**Search for a target maximum zone-centre phonon frequency without LO shift among crystals that contain gallium**

Which of 12 crystals that contain gallium has a maximum zone-centre phonon frequency without LO shift of 648.3 cm⁻¹, within 10.0 cm⁻¹? The maximum zone-centre phonon frequency without LO shift is calculated for one candidate at a time with PBEsol in the unnamed code. Earlier calculations give the following volumes per atom for the candidates.

```
candidate           volume per atom (Å³)
AlGa2AsP2 (Imm2)                    21.0
Sc3Ga2N5 (Immm)                     10.5
ThGa12 (Fm-3m)                      21.8
Zn2GaCuS4 (I-42m)                   18.7
MgGaInSe4 (R3m)                     25.3
ZnGaIn3CdO8 (R3m)                   12.7
ScAl2Ga3As6 (P3m1)                  23.5
GaInAu2S4 (I-4)                     22.1
AlGa2Sb3 (P3m1)                     28.7
GaBP2 (Ima2)                        15.6
BaGa2 (P4/nmm)                      26.9
AlGaBiP (P3m1)                      25.4
```

For crystals that contain gallium, earlier results indicate that the maximum zone-centre phonon frequency without LO shift mostly falls as the volume per atom rises: a larger volume per atom usually means a lower maximum zone-centre phonon frequency without LO shift. This informs the selection.

1. Calculation begins with AlGa2AsP2, whose maximum zone-centre phonon frequency without LO shift is 426.8 cm⁻¹.
2. Since the value is too low, ZnGaIn3CdO8 follows, with its smaller volume per atom of 12.7 Å³. The result is 634.2 cm⁻¹.
3. From the last two results, a linear estimate gives a volume per atom of about 12.1 Å³. The closest candidate left is Sc3Ga2N5 (10.5 Å³), which gives 645.8 cm⁻¹.

This crystal meets the criterion, and the search concludes after three runs.